Calculations with PBE, performed in VASP 6.6.1, are used to determine the biaxial strain in the (0001) plane at which GaP (wurtzite) attains a mean nearest-neighbour distance of 2.357 Å, within 0.002 Å. No settings other than -1.5, -0.75, 0, +0.75 and +1.5 % are accessible to calculation.

Starting at 0 %, the calculation gives 2.381 Å.

At this stage the result was too high. It is known that stretching a crystal usually moves its atoms apart. Accordingly, the search moved to -1.5 %, where the calculated value was 2.357 Å.

As this is within the tolerance of the target value, no further runs were made. The search required two runs.